At which biaxial strain in the (0001) plane does the strain normal to the plane of VFeO3 (R3c) reach -4.02 %, within 0.40 %? Calculations with SevenNet-l3i5 in SevenNet are used to find out. Runs can be done only at -3, -1.5, +1.5 and +3 %, and at no other settings.

First up is -1.5 %, giving 2.01 %. +3 % comes next, because the value is too high and a crystal that is stretched in a plane usually gets thinner across it. This run gives -4.06 %. That falls within tolerance, which finishes the search in two runs.